The ionisation energy of MoSe2 (P6_3/mmc) is to be brought to 4.92 eV, within 0.02 eV, by adjusting the number of layers. All runs use PBE+D3(BJ) in GPAW. The admissible settings are limited to 1, 2, 3 and 5 layers.

The run at 3 layers returns 4.97 eV.

Being too high, the result calls for a second run to establish the direction. At 5 layers, the value is 4.93 eV.

This meets the target within the tolerance. The search concludes after two runs.